Finding the biaxial strain in the (010) plane at which CoPd (Pmmn) reaches the wanted volume per atom

We look for the biaxial strain in the (010) plane at which CoPd (Pmmn) has a volume per atom of 12.632 Å³, within 0.007 Å³. All runs use PBEsol in VASP 6.6.1. Only the settings -0.75, 0, +0.75 and +1.5 % are available for runs.

Run 1 at 0 % gives 12.678 Å³. It is known that stretching a crystal usually gives it more volume. With the value too high, the next setting is -0.75 %, and it gives 12.630 Å³. That lies within tolerance of the target of 12.632 Å³. The search ends after two runs. By interpolation, the value would be exactly 12.632 Å³ at about -0.719 %.